**Finding the pressure that gives Ru (hcp) a set lattice parameter c**

The task: find the pressure that gives Ru (hcp) a lattice parameter c of 4.271 Å, within 0.002 Å. We calculate with PET-OMat-S in UPET. Our data set gives results at 0, 2, 4 and 8 GPa only.

We begin with 0 GPa. This gives 4.289 Å. Our current result is too high. Because pressure usually shortens the lattice parameters, we choose 4 GPa next. That run gives 4.271 Å. This is close enough. We end the search here.